**Finding the biaxial strain in the (001) plane that gives Mg3ZnO4 (Cmmm) a chosen minimum direct gap**

This protocol describes a search for the biaxial strain in the (001) plane at which the minimum direct gap of Mg3ZnO4 (Cmmm) equals 3.338 eV within 0.020 eV. All runs use PBEsol in the unnamed plane-wave code. Keep in mind that calculations are possible at -1.2, 0, +1.2 and +2.4 % and at no other settings.

At +2.4 %, the first calculation gives 3.071 eV.
Because the opening run was made at an extreme setting and already gave a value that is too low, the search can only move in one direction. We continue with 0 %, which yields 3.352 eV.
The result is within the tolerance, which completes the search. In total we made two runs.
For reference, interpolation between the runs gives about +0.12 % for exactly 3.338 eV.